### A search over the thickness of a film with (001) faces for a chosen electron affinity of YN (rock salt)

The question here is which thickness of a film with (001) faces brings the electron affinity of YN (rock salt) to 3.470 eV within 0.010 eV, and we address it with LDA in VASP. Runs were possible at 7.2, 9.6, 12.1 and 14.5 Å and at no other settings, which limits the question to these points.

A first calculation at 12.1 Å gives 3.449 eV. This is too low, and a single run does not show which way to go, so a second run is made at 9.6 Å. It gives 3.362 eV. Reversing direction after the last step moved away from the target, a run at 14.5 Å gives 3.475 eV. The result falls within the tolerance, which ends the search after three runs.